### Search for a target density of states near the Fermi level among crystals that contain boron

Calculations with PBEsol in CP2K 2026.2 were used to find which of 11 crystals that contain boron has a density of states near the Fermi level of 0.434 states/eV per atom, within 0.020 states/eV per atom. We calculated one candidate at a time. For each candidate, the mean nearest-neighbour distance has been calculated previously. The values are collected below.

| candidate | mean nearest-neighbour distance (Å) |
|---|---|
| AlB3Sb2N2 (Pmm2) | 1.86 |
| B2SbN (P-4m2) | 1.87 |
| Hf3PbB (Pm-3m) | 2.49 |
| LaB2 (I4/mmm) | 1.93 |
| HfB2 (P6/mmm) | 2.04 |
| TiB2 (P6/mmm) | 1.95 |
| Ti3PbB (Pm-3m) | 2.35 |
| Al2B2AsN3 (Amm2) | 1.64 |
| VB2 (P6/mmm) | 1.91 |
| OsRe2B2 (P4/mbm) | 2.13 |
| CoPtB2 (Amm2) | 2.00 |

The search is guided by a trend seen in earlier results for crystals that contain boron. In these, a larger mean nearest-neighbour distance is mostly accompanied by a higher density of states near the Fermi level. The first calculation, for OsRe2B2, gave 0.569 states/eV per atom. With the result above the target, we turned to CoPtB2, whose mean nearest-neighbour distance of 2.00 Å is smaller. It yielded 0.430 states/eV per atom. It is therefore the crystal that was looked for. The search required two runs.